Which biaxial strain in the (100) plane gives AgGaS2 (I-42d) the wanted mean nearest-neighbour distance

The task is to find the biaxial strain in the (100) plane that gives AgGaS2 (I-42d) a mean nearest-neighbour distance of 2.3507 Å within 0.0005 Å. Each run is a PET-MAD-S 1.6+D3(BJ) calculation in UPET. The set of possible settings is fixed: 0, +1.2, +2.4 and +3.6 %.

I started at 0 %, which gives 2.3434 Å. So far the value is too low. The next setting follows from the fact that stretching a crystal usually moves its atoms apart, which points to +2.4 %. Its result is 2.3504 Å. That result is within the tolerance of the target, which ends the search.